**How the biaxial strain in the (001) plane sets the mean nearest-neighbour distance of Ti2SiGe (Pmmm)**

The question here is at which biaxial strain in the (001) plane the mean nearest-neighbour distance of Ti2SiGe (Pmmm) comes to 2.6652 Å, to within 0.0040 Å. Calculations with PBE in Quantum ESPRESSO 7.5 are used to find it. Only the following settings can be computed: 0, +1, +2 and +3 %.

At +3 %, the first calculation yields 2.7153 Å.

We know that stretching a crystal usually moves its atoms apart. With the current value too high, this points to +2 % as the next setting, and the run there gives 2.6890 Å.

A straight line through the last two runs reaches the target at about +1.1 %. The nearest setting available is +1 %, which gives 2.6626 Å.

That lies close enough to the target of 2.6652 Å, and the search is complete after three runs.